**Adjustment of pressure to meet a minimum optical phonon frequency specification for Si3N4 (P6_3/m)**

This memo reports a search for the pressure at which Si3N4 (P6_3/m) has a minimum optical phonon frequency of 165 cm⁻¹, to within 1 cm⁻¹. All runs use PBEsol in Quantum ESPRESSO. Runs are available only at 0, 5, 10 and 15 GPa.

Run 1 was made at 0 GPa and gave 174 cm⁻¹. The first run used the setting at one end of the range, and its value came out too high. Only settings on one side remain, so 5 GPa is next. It gives 170 cm⁻¹. From the last two points, a linear estimate places the target at about 11.2 GPa. The run at 10 GPa, the closest setting, returns 166 cm⁻¹. Result within tolerance: 10 GPa, giving 166 cm⁻¹. Runs made: three runs.